## Ti2Al3Co3 (P-4m2): adjusting the biaxial strain in the (001) plane to match a given density

In this exercise we ask at which biaxial strain in the (001) plane the density of Ti2Al3Co3 (P-4m2) reaches 5.42 g/cm³, within 0.01 g/cm³. We answer it with PET-OMat-S calculations in UPET 0.3.1. Keep in mind that results can be obtained for -1.5, -0.75, 0, +0.75 and +1.5 % only, so those are the settings we can check.

At 0 %, the first calculation gives 5.50 g/cm³. So far the result is too high. Here it helps that stretching a crystal usually lowers its density. Following that, we move to +1.5 %, which gives 5.43 g/cm³. This meets the target of 5.42 g/cm³ within the tolerance, which took two runs in all.